Search among crystals that contain selenium for a specified volume per atom

For a set of 14 crystals that contain selenium, a candidate with a volume per atom of 12.2 Å³, within 0.5 Å³, was sought. The calculations were performed with the unnamed code and PBE, one candidate at a time. The candidates are listed below together with their known mean atomic mass.

```
candidate,mean atomic mass (u)
SnPb3Se4 (Cmmm),132.0
SbSe2 (CdI2 type),93.2
Sn3Se (Cu3Au type),108.8
Tl2Se (antifluorite),162.6
ZnCd2Se2S (P-3m1),80.0
Zn4Se3S (I-42m),66.3
ScSn3Se (Pm-3m),96.0
Ba2TeSe (R-3m),120.3
BeSe3 (P-42_1m),61.5
CaSe (zinc blende),59.5
ZnSe2 (Ibam),74.4
CdSe (wurtzite),95.7
SeO (P4/mmm),47.5
WSe4 (R-3m),99.9
```

Earlier results for crystals that contain selenium show that those with a higher mean atomic mass mostly have a larger volume per atom. This trend was used to guide the choice of candidates.

The calculation for SbSe2, chosen as the first candidate, yielded 28.8 Å³.

As the value was too high, SeO was taken next because of its lower mean atomic mass of 47.5 u. A value of 12.4 Å³ was obtained.

Agreement within the tolerance was thereby obtained, and the search among the crystals was ended after two runs.